# Searching crystals of four elements for a given bulk modulus

We look among 12 crystals of four elements for one whose bulk modulus is 77.7 GPa, to within 5.0 GPa. Each candidate is calculated separately with PBEsol in SIESTA. Here is the formation energy of each candidate, known from earlier calculations:

```
candidate   structure  formation energy (eV/atom)
Ba2TaAlO6      P4/mmm                       −3.18
AlGaSbAs         P3m1                       −0.23
CaZn2SbAs        P3m1                       −0.48
Al3CuP2Se2      P-4m2                       −0.56
AlGaIn2O6       P-6m2                       −2.16
Cs2TaNbO6       Fm-3m                       −2.59
Ba2YNbO6        Fm-3m                       −3.34
Ca6SiGeN2       Fm-3m                       −0.92
SnPbSO2        P4/mmm                       −0.91
MgCd3SeS3         R3m                       −0.86
Ca3Ag3AsP2        P-6                       −0.84
Ca3Ag3BiP2        P-6                       −0.72
```

In earlier results for crystals of four elements, formation energy and bulk modulus mostly move in opposite directions: a higher formation energy, a lower bulk modulus. That tells us where to look. AlGaIn2O6 first. Its bulk modulus is 183.7 GPa. Too high, so we go to a higher formation energy: CaZn2SbAs (−0.48 eV/atom), which gives 57.8 GPa. The last two results, on a straight line, point to a formation energy of about −0.75 eV/atom. Ca3Ag3BiP2 is closest with −0.72 eV/atom and gives 71.1 GPa. A straight line through the last two results puts the target at a formation energy of about −0.84 eV/atom. Of the candidates left, Ca3Ag3AsP2 comes nearest, at −0.84 eV/atom, and gives 78.4 GPa. This crystal meets the condition, and the search ends here.